## Target density of ZrTiGe (Cmcm): scan in biaxial strain in the (001) plane

This section finds the biaxial strain in the (001) plane giving ZrTiGe (Cmcm) a density of 6.66 g/cm³, within 0.02 g/cm³, using PBEsol calculations in VASP. No runs are provided outside the set -2.4, -1.2, 0, +1.2 and +2.4 %.

A first calculation at 0 % gives 6.56 g/cm³. −2.4 % is chosen next. The value so far is too low, and stretching a crystal usually lowers its density. The run with −2.4 % gives 6.77 g/cm³.

A straight line through the last two runs reaches the target at about −1.1 %. The nearest available setting is −1.2 %, which gives 6.66 g/cm³. This is within the tolerance, and the search ends.